The search determines the thickness of a film with (100) faces at which the work function of TaNbN2 (Imm2) reaches 4.325 eV to within 0.010 eV, using PBEsol calculations in VASP. Results are available solely for 4.4, 5.9, 7.3 and 8.8 Å.

The search starts at 5.9 Å, with 4.261 eV. This is too low, and the direction is not yet known, so a second run is made at 4.4 Å, giving 4.041 eV. The last step went the wrong way, so 7.3 Å, on the other side, is next, giving 4.302 eV. Continuing in the same direction to 8.8 Å gives 4.332 eV. As this lies within the tolerance, no further runs are needed. The search took four runs.